Crystals of two elements: picking a crystal with the desired elastic constant C44

The task is to find, among 12 crystals of two elements, one whose elastic constant C44 is 48 GPa within 4 GPa. The elastic constant C44 comes from PBEsol calculations in the unnamed code, run for one candidate at a time. The volume per atom of each candidate is already known from earlier calculations:

| candidate | volume per atom (Å³) |
|---|---|
| GeSn4 (R-3m) | 32.423 |
| MoSn2 (P6_222) | 19.124 |
| NiW (P4/mmm) | 12.951 |
| RhSi (P2_13) | 12.751 |
| ThSn3 (Cu3Au type) | 25.745 |
| TaPt3 (Cu3Au type) | 15.429 |
| Fe3Pt (Cu3Au type) | 12.386 |
| ThAs (CsCl type) | 23.385 |
| NiPd (P4/mmm) | 12.619 |
| NbAs (NiAs type) | 17.317 |
| IrO2 (rutile) | 10.509 |
| FeBi2 (I4/mcm) | 22.186 |

For crystals of two elements, earlier results link a larger volume per atom to a lower elastic constant C44 in most cases. This is used to pick the next candidate. For NiW, the first candidate, the result is 170 GPa. The last result lies above the target. Going to a larger volume per atom, the choice is GeSn4 with 32.423 Å³, giving 21 GPa. That is too low, so the next pick has a smaller volume per atom: ThSn3, with 25.745 Å³. It gives 49 GPa. That result is within the tolerance of the target, so this is the crystal the search was after.